## Searching crystals that contain aluminium for a chosen effective hole mass

Among 13 crystals that contain aluminium, we look for one whose effective hole mass is 0.17 mₑ, give or take 0.03 mₑ, using PBEsol in GPAW 26.7.0 to calculate one candidate after another.

The following table lists the minimum direct gap of the candidates, known from earlier calculations.

```
candidate   structure  minimum direct gap (eV)
ScAlIn2N4        P2/m                    1.504
LaScAl2O6       Fm-3m                    1.780
LaAl2BiO6       P-3m1                    2.457
Al2GeSe         I-42d                    1.295
Al4As3P            Cm                    1.687
Al3In2As5          C2                    0.953
AlB2As3          Imm2                    0.630
Al2SbAs         F-43m                    0.506
MgAl2Se4       spinel                    1.770
Al3InSn2O8         Cm                    1.684
AlBN2          Pmc2_1                    4.555
Al2Te3             R3                    0.736
Al8Sb3AsP4        R3m                    0.502
```

Earlier results for crystals that contain aluminium show that those with a larger minimum direct gap mostly have a larger effective hole mass. This guides the choice of the next candidate.

First up is ScAlIn2N4, which gives 0.45 mₑ.

The value is above the target, so the next choice is Al3In2As5, with a smaller minimum direct gap of 0.953 eV, and it gives 0.15 mₑ.

The answer is Al3In2As5: its value of 0.15 mₑ meets the target, found after two runs.